For LuHfAlO5 (Amm2), the aim is a lattice parameter c of 10.266 Å, within 0.005 Å, and the quantity to be varied is the pressure. The calculations were carried out at the r2SCAN level in VASP. Calculations are, however, available only at 0, 2, 4 and 6 GPa, so the answer must be drawn from these settings alone.

A first calculation at 0 GPa produces 10.330 Å. It is known that pressure usually shortens the lattice parameters. As the result obtained so far is too high, the search moves accordingly to 2 GPa, where the value is 10.296 Å. On a linear estimate, the target should be met at approximately 3.8 GPa. The closest setting on offer is 4 GPa, and there the result is 10.263 Å. This falls within the tolerance, and the search concludes after three runs.